# Finding the biaxial strain in the (100) plane that gives MgGeP2 (I-42d) a target minimum direct gap

The question is at which biaxial strain in the (100) plane the minimum direct gap of MgGeP2 (I-42d) reaches 1.19 eV, within 0.01 eV. I answered it with LDA calculations in GPAW 26.7.0. You can't pick an arbitrary value here. Runs are possible only at -2, -1, 0, +1 and +2 %.

A first calculation at +2 % comes out at 1.38 eV. Too high on the first try, and that try was already at one end of the range. So the remaining candidates all lie on one side, and the next run uses 0 %, giving 1.26 eV. A linear estimate from the last two runs says about −1.2 %. So the next run is at −1 %, the nearest available, giving 1.19 eV. The result is within the tolerance around the target, which ends the search after three runs.